The aim of this experiment is to find the biaxial strain in the (111) plane at which LaTe (rock salt) has a density of states near the Fermi level of 0.674 states/eV per atom, with a tolerance of 0.005 states/eV per atom. The runs use PBEsol in the unnamed code. Calculations are available only at the following settings: -4.5, -3, -1.5 and 0 %.

At 0 %, the starting point, the calculation gives 0.694 states/eV per atom. The value obtained at the extreme setting used first is too high. This leaves only the settings on one side to be examined, beginning with −3 %, for which the calculation gives 0.636 states/eV per atom. A linear estimate from the last two points puts the target near −1.0 %, so the run is made at −1.5 %, the closest setting available, and gives 0.673 states/eV per atom. This value satisfies the tolerance, so the protocol stops at this point.